**Finding a crystal with a chosen maximum atomic spin moment among films that contain nickel**

Which of these 11 films that contain nickel has a maximum atomic spin moment of 2.8 μB, within 0.1 μB? We calculate the maximum atomic spin moment for one candidate at a time, using LDA in SIESTA 5.4.2. Keep in mind that the structures were first relaxed with PBE, and only then were the values calculated with another method. Here is the density of states near the Fermi level for each candidate, as found in earlier calculations:

```
candidate      crystal structure   film  DOS within 0.2 eV of the Fermi level (states/eV per atom)
FeNi(101)                 P4/mmm  8.2 Å                                                        1.0
MnNiAs(110)         half-Heusler  4.0 Å                                                        0.7
Fe2NiNO(110)                I4mm  7.9 Å                                                        1.0
MnAlNi(11-20)           P6_3/mmc  8.3 Å                                                        0.9
Ni2AgAu(010)                C2/m  4.2 Å                                                        1.3
NiPd5(10-10)               P-3m1  9.6 Å                                                        2.0
CoNiB(010)                  Ima2  9.9 Å                                                        1.0
Ni3Pt(111)            Cu3Au type  4.2 Å                                                        2.0
CoNi2Cu(110)                P4mm  7.1 Å                                                        1.5
Ni2Au(100)                  C2/m  6.5 Å                                                        1.7
Fe3Ni2(0001)                R-3m  4.1 Å                                                        1.2
```

We can use a trend seen in earlier results for films that contain nickel. Those with a higher density of states near the Fermi level mostly have a smaller maximum atomic spin moment, which tells us where to look.

For MnAlNi(11-20), the first one we try, the maximum atomic spin moment is 3.3 μB.

The value is above the target. We move to a higher density of states near the Fermi level and pick FeNi(101), with 1.0 states/eV per atom, which gives 2.8 μB.

This crystal meets the target of 2.8 μB, so no more candidates need to be checked. In total the search took two runs.